### On finding a specified bulk modulus among crystals of 5 elements

The target is a bulk modulus of 73.22 GPa, with a tolerance of 4.00 GPa, and the candidates are 13 crystals of 5 elements. Their bulk modulus is calculated individually with PET-OMAD-S in UPET 0.3.1.

Earlier calculations provide the mean nearest-neighbour distance for all candidates. These values are collected below.

```
candidate      structure  mean nearest-neighbour distance (Å)
AlIn4SbAs3P           P1                                 2.53
AlGaIn4As5P           Cm                                 2.52
HfCu2HgSeS3           Cm                                 2.34
TiSn3Te2Se2S4       C2/m                                 2.58
TaNbW2C2N2            Pm                                 2.19
Al7InSb2As2P4         Cm                                 2.43
Na4Ag4TeSe2S        I4mm                                 2.81
Ba3Pd6SbAs2P3         Cm                                 2.65
SrCaZnWO6             Pc                                 2.03
Mg2Hg2Te2SeS        Pmm2                                 2.61
Ga3In3SbAs2P3         Cm                                 2.47
Al2GaInSb2As2       Fmm2                                 2.54
Na2MgSnSe3S           Cm                                 2.55
```

The selection relies on a trend found earlier for crystals of 5 elements: a larger mean nearest-neighbour distance mostly accompanies a lower bulk modulus.

The search begins with Mg2Hg2Te2SeS. Its bulk modulus is 42.95 GPa.

The value lies below the target. Choosing a smaller mean nearest-neighbour distance, the next candidate is Al2GaInSb2As2 at 2.54 Å, giving 54.26 GPa.

By a linear estimate, the target corresponds to a mean nearest-neighbour distance of about 2.42 Å. The candidate nearest to this, Al7InSb2As2P4 at 2.43 Å, yields 66.02 GPa.

A straight line through the last two results places the target at a mean nearest-neighbour distance of about 2.36 Å. Of the remaining candidates, HfCu2HgSeS3 comes nearest (2.34 Å), and it gives 73.29 GPa.

The crystal thus meets the target of 73.22 GPa, and no further candidate is examined.